Finding the biaxial strain in the (001) plane at which SiGe (zinc blende) has the required mean nearest-neighbour distance

PBE calculations in VASP 6.6.1 are used to find at which biaxial strain in the (001) plane the mean nearest-neighbour distance of SiGe (zinc blende) equals 2.420 Å, within 0.002 Å. The accessible settings are limited to -2.4, -1.6, -0.8 and 0 %, and no intermediate values can be run.

At −1.6 %, the first run gives 2.415 Å. So far the result is too low, and stretching a crystal usually moves its atoms apart. This points to 0 % as the next setting, which yields 2.431 Å. A straight line through the last two runs reaches the target at about −1.10 %. The nearest available setting is −0.8 %, which gives 2.423 Å. Results for the neighbouring settings −1.6 % and −0.8 % lie on either side of the target of 2.420 Å, and both miss the tolerance. Closest is −0.8 %, which gives 2.423 Å. A linear estimate between the two puts the target at about −1.10 %.